The question here is which of 15 crystals of four elements has a transverse speed of sound of 1.80 km/s, within 0.10 km/s. I calculated the transverse speed of sound for one candidate at a time with PET-OMAD-S in UPET.

For each candidate, the mean nearest-neighbour distance was already available from earlier calculations. These values are as follows.

| candidate | structure | mean nearest-neighbour distance (Å) |
|---|---|---|
| Ga4SbAs2P | R3m | 2.4408 |
| Y2ScAlN4 | R-3m | 2.2551 |
| HfTiNbC3 | I4mm | 2.1669 |
| K4CdAsP | R3m | 2.9276 |
| Al2Ga2InAs5 | Imm2 | 2.4775 |
| YScIn4N6 | Cm | 2.1331 |
| GaBiSbP | Pmm2 | 2.6034 |
| BeCdSeS | Pmm2 | 2.2719 |
| Sc3Al3Ga2P8 | Cmm2 | 2.4044 |
| Li3PSe2S2 | Fmm2 | 2.2407 |
| Al3In2SbAs4 | Cm | 2.5078 |
| ScAlInN3 | C2/c | 2.1305 |
| Zn2Cd2TeS3 | P3m1 | 2.4387 |
| GeSn4PbSe6 | C2/m | 2.9027 |
| Zr3Ti2VC6 | C2/m | 2.1862 |

Among crystals of four elements, a larger mean nearest-neighbour distance has mostly gone with a lower transverse speed of sound in earlier results. This guided the choice of candidates.

I began with Ga4SbAs2P, which gave 2.61 km/s. This is too high, so I turned to a crystal with a larger mean nearest-neighbour distance: Al3In2SbAs4, whose mean nearest-neighbour distance is 2.5078 Å. It gave 2.48 km/s. I estimated the required mean nearest-neighbour distance at about 2.8583 Å with a straight line through the last two points. GeSn4PbSe6, at 2.9027 Å, was the closest match left and gave 1.98 km/s. As the result was above the target, the next candidate needed a larger mean nearest-neighbour distance. K4CdAsP, with 2.9276 Å, gave 1.76 km/s. Its value matches the target of 1.80 km/s within the tolerance, so this is the crystal I was looking for.